One by one, 9 crystals that contain indium can be calculated with LDA in CP2K. The question is which of them has a mean nearest-neighbour distance of 2.2788 Å, within 0.0300 Å. The following table lists the known mean atomic mass of each candidate.

| candidate | structure | mean atomic mass (u) |
|---|---|---|
| In2SeS | R3m | 85.17 |
| InAg3O2 | Cmce | 78.40 |
| GaIn2SbP2 | P3m1 | 80.51 |
| GaInGe2Te5 | R3m | 107.53 |
| Y2ScInN4 | Cm | 49.20 |
| In4Sb3P | P-4m2 | 106.94 |
| YAl2Ga2InN6 | C2 | 40.10 |
| InAg | P-3m1 | 111.34 |
| Sc2InN3 | I4/mmm | 41.13 |

A pattern from earlier results for crystals that contain indium helps here: those whose mean atomic mass is higher mostly have a mean nearest-neighbour distance that is larger.

For GaInGe2Te5, the first candidate, the result is 2.8226 Å.

The result lies above the target. We move to a crystal with a lower mean atomic mass, Y2ScInN4 (49.20 u), and get 2.2771 Å.

That is close enough to the target to end the search, after two runs, with this crystal.